Calculations with PBE+D3(BJ) in VASP 6.6.1 were made for one candidate after another, to find among 17 antimony-doped crystals that contain sulfur one with a substitution energy of 4.532 eV within 0.200 eV.

Earlier calculations had already given the change in volume per atom of every candidate. These values were as follows.

| candidate | crystal structure | defect | change in volume (%) |
|---|---|---|---|
| WMo3TeS7 | P3m1 | Sb-doped, cell of 36 atoms | 2.061 |
| Sn2Se3S | P3m1 | Sb-doped, cell of 24 atoms | 0.059 |
| WMoSe3S | P3m1 | Sb-doped, cell of 36 atoms | 2.598 |
| Pt2TeSe2S | Pm | Sb-doped, cell of 24 atoms | -0.410 |
| NbW3S8 | P-6m2 | Sb-doped, cell of 36 atoms | 1.572 |
| ZrHfSe2S2 | Pm | Sb-doped, cell of 24 atoms | -0.427 |
| VW2MoS8 | Pmm2 | Sb-doped, cell of 24 atoms | 4.041 |
| Sc2CuSeS3 | P-6m2 | Sb-doped, cell of 28 atoms | 0.662 |
| TiPtTe3S | Pm | Sb-doped, cell of 24 atoms | -0.598 |
| NbWTeS3 | P3m1 | Sb-doped, cell of 24 atoms | 2.909 |
| TiSnSe2S2 | P2/m | Sb-doped, cell of 24 atoms | 0.153 |
| WMoSe2S2 | Pm | Sb-doped, cell of 24 atoms | 0.672 |
| SnSeS | Cm | Sb-doped, cell of 24 atoms | -0.793 |
| Sn5Se9S | P3m1 | Sb-doped, cell of 45 atoms | -0.558 |
| SnS2 | CdI2 type | Sb-doped, −1.2% biaxial strain in the (0001) plane, cell of 27 atoms | -0.068 |
| HfPtSe2S2 | Pm | Sb-doped, cell of 24 atoms | -0.012 |
| WMoTeS3 | P3m1 | Sb-doped, cell of 36 atoms | 2.066 |

In earlier results for antimony-doped crystals that contain sulfur, those with a larger change in volume per atom had mostly shown a higher substitution energy. The candidates were selected on this basis. Sb-doped SnSeS was calculated first and gave 1.520 eV. Since the value was below the target, the search moved to a larger change in volume per atom with Sb-doped WMo3TeS7, at 2.061 %, which gave 4.250 eV. From the last two results, a straight line gave a change in volume per atom of roughly 2.356 % for the target. Sb-doped WMoSe3S, with 2.598 %, was nearest among those left and gave 4.409 eV. The result matched the target of 4.532 eV within the tolerance, so this crystal was the one sought.